**The Fermi velocity of TaRu3 (Cu3Au type) as a function of strain along [110] under uniaxial stress**

This exercise finds the strain along [110] under uniaxial stress giving TaRu3 (Cu3Au type) a Fermi velocity of 4.88 ×10⁵ m/s, within 0.01 ×10⁵ m/s. All runs are vdW-DF-C09 calculations in SIESTA. The calculations can be set up for the following settings and no others: 0, +0.5, +1 and +1.5 %.

We start at +0.5 % and obtain 4.91 ×10⁵ m/s. The result exceeds the target. A second run at +1 % is needed to see the trend, and it yields 4.88 ×10⁵ m/s. The result lies within the tolerance, and the target of 4.88 ×10⁵ m/s is met after two runs.